Calculations with SevenNet-l3i5 in SevenNet 0.13.0, made for one candidate at a time, are to find which of 12 crystals of space group P4/mmm that contain oxygen has an elastic constant C12 of 94.22 GPa, within 3.00 GPa. Previous calculations provide the mean nearest-neighbour distance for all candidates.

| candidate | mean nearest-neighbour distance (Å) |
|---|---|
| BaSr2Hf3O9 | 2.2440 |
| NbGaPb2O6 | 2.1433 |
| RbKNb2O6 | 2.2062 |
| Ba2HfVO6 | 2.1780 |
| Ba2HfMnO6 | 2.1873 |
| NbAlPb2O6 | 2.1123 |
| Sr2HfPbO6 | 2.2557 |
| Ca2TiVO6 | 2.0909 |
| RbLaZr2O6 | 2.2589 |
| Ba2CeNbO6 | 2.2706 |
| KNb2BiO6 | 2.1993 |
| Ba2TiRuO6 | 2.1820 |

Among crystals of space group P4/mmm that contain oxygen, a larger mean nearest-neighbour distance has mostly gone together with a lower elastic constant C12 in earlier results, and the choice of candidates follows this trend.

The search starts with NbAlPb2O6, which gives 99.50 GPa. To bring the value down, a crystal with a larger mean nearest-neighbour distance is needed. NbGaPb2O6, with 2.1433 Å, gives 96.94 GPa. The value matches 94.22 GPa within the tolerance, so this is the crystal sought.